### Tuning the band gap of MgZn3Se4 (P3m1) by biaxial strain in the (0001) plane

Calculations with PBE in VASP 6.6.1 are used to find a suitable biaxial strain in the (0001) plane for MgZn3Se4 (P3m1). The target is a band gap of 1.27 eV. The tolerance is 0.02 eV. Runs are possible only at the following settings: 0, +1.5, +3 and +4.5 %.

At 0 %, the first run gives 1.34 eV.

The first run used the setting at one end of the range, and its value is too high. Only settings on one side of it remain. The next run uses +1.5 %. It gives 1.26 eV.

The result matches the target of 1.27 eV within the tolerance. No further runs are needed.